Searching crystals that contain phosphorus for a chosen volume per atom

Out of 12 crystals that contain phosphorus, one with a volume per atom of 20.29 Å³ is sought, within 0.40 Å³. Each candidate is calculated in turn with PBE in the unnamed code.

The mean atomic mass of every candidate is known beforehand:

```
candidate,mean atomic mass (u)
BiP (rock salt),120
B5P (C2/m),14
TaTl3P2 (P-3m1),143
Si4P (Pm-3m),29
Si3P4 (I-43d),30
Al3B2P5 (I-4m2),26
BP2 (P-3m1),24
ReP2 (I4/mmm),83
Ge2SnP2 (I4/mmm),65
SiP5 (P-4m2),30
B2P5 (P-3m1),25
Si2P3 (I4/mmm),30
```

Earlier results for crystals that contain phosphorus show that those with a higher mean atomic mass mostly have a larger volume per atom. This guides the choice of the next candidate. B5P is calculated first. The result is 8.70 Å³. The result is below the target. A crystal with a higher mean atomic mass is next, ReP2 at 83 u, and it gives 22.59 Å³. A linear estimate through the last two points gives a mean atomic mass of about 72 u. The nearest candidate still untried is Ge2SnP2, at 65 u, and it gives 29.86 Å³. Contrary to the rule of thumb, Ge2SnP2 takes the value away from the target. So the mean atomic mass does not settle everything. The search proceeds. Since the value is too high, BP2 is chosen next for its lower mean atomic mass, 24 u. It gives 14.67 Å³. The value lies below the target, so the next candidate needs a higher mean atomic mass. SiP5, with 30 u, gives 20.37 Å³. This crystal meets the target, which ends the search after five runs.